## Films with (10-10) faces and the search for a wanted electron affinity

This section searches 11 films with (10-10) faces for an electron affinity of 2.853 eV, with a tolerance of 0.080 eV. We compute the electron affinity of one candidate after another with r2SCAN in GPAW 26.7.0. For each candidate, the band gap is already known from previous calculations. The table collects these values.

| candidate | crystal structure | film | band gap (eV) |
|---|---|---|---|
| GaAs(10-10) | wurtzite | 10.3 Å | 1.4 |
| Cd3TeSe2(10-10) | P6_3mc | 11.4 Å | 1.3 |
| GaSb(10-10) | wurtzite | 7.6 Å | 0.8 |
| CsCdBr3(10-10) | P6_3/mmc | 6.6 Å | 3.9 |
| GeSn(10-10) | wurtzite | 3.7 Å, H-capped | 1.6 |
| Mg4PBr5(10-10) | P-62m | 20.4 Å | 2.8 |
| SiC(10-10) | wurtzite | 8.0 Å, H-capped | 3.4 |
| InSb(10-10) | wurtzite | 11.9 Å | 0.8 |
| CdTe(10-10) | wurtzite | 7.9 Å | 1.8 |
| ZnO(10-10) | wurtzite | 5.6 Å | 1.7 |
| KAgBr2(10-10) | P-3m1 | 11.0 Å | 2.7 |

The choice of the next candidate follows a trend seen in earlier results for films with (10-10) faces: a larger band gap mostly comes with a smaller electron affinity. For KAgBr2(10-10), our first candidate, the calculation yields 2.973 eV. This result is too high, so we turn to a crystal with a larger band gap: SiC(10-10), whose band gap is 3.4 eV. It gives 1.764 eV. A straight line through the last two results puts the target at a band gap of about 2.8 eV. Among the remaining candidates, Mg4PBr5(10-10) comes nearest (2.8 eV), and it gives 2.902 eV. This is the crystal the search looks for, and the search ends after three runs.